**Setting the volume per atom of Rh (fcc) with the share of Rh replaced by Ag: a worked example**

Our task concerns Rh (fcc). We look for the share of Rh replaced by Ag at which its volume per atom is 15.91 Å³, within 0.20 Å³. The calculations use PBEsol and run in VASP. Only the following settings can be chosen for a run: 0, 25, 50, 75 and 100 %.

Let us start with 100 %. The result is 16.65 Å³.

The first run sat at one end of the range of settings, and its result came out too high. That leaves settings on one side only. The next run, at 75 %, gives 15.80 Å³. This result is within the tolerance. No more runs are needed.